Which of 11 films that contain gallium has a surface energy of 0.982 J/m², within 0.060 J/m²? You calculate the surface energy for one candidate at a time with SevenNet-l3i5 in SevenNet 0.13.0. Earlier calculations give the mean nearest-neighbour distance for every candidate. We collect these values in the following table.

```
candidate        crystal structure    film  mean nearest-neighbour distance (Å)
AlGa2N3(11-20)                P3m1   9.5 Å                                1.892
GaAlAs2(11-20)                P3m1   4.0 Å                                2.420
Ga2SbAs(11-20)                P3m1   8.4 Å                                2.494
GaAs(110)              zinc blende   4.1 Å                                2.410
GaInSb2(11-20)                P3m1   6.7 Å                                2.696
Ga3InAs2P2(010)                 Cm   8.0 Å                                2.406
Al2GaInN4(100)                 I-4   4.6 Å                                1.819
NbGaO4(010)                   P2/c  16.7 Å                                1.923
Ga2In3As5(100)                Imm2   4.2 Å                                2.524
GaIn2As3(11-20)               P3m1   6.3 Å                                2.570
YGaIn2N4(010)                   Cm   5.4 Å                                2.033
```

Earlier results for films that contain gallium show that a larger mean nearest-neighbour distance mostly goes with a lower surface energy. We use this to choose the next candidate.

First you compute GaIn2As3(11-20) and get 0.450 J/m². Since the value falls short of the target, Ga3InAs2P2(010) comes next, with a smaller mean nearest-neighbour distance of 2.406 Å. It gives 0.591 J/m². A linear estimate from the last two results points to a mean nearest-neighbour distance near 1.951 Å. The closest remaining candidate is NbGaO4(010) (1.923 Å), which yields 0.961 J/m². That matches the target of 0.982 J/m², and the search ends after three runs.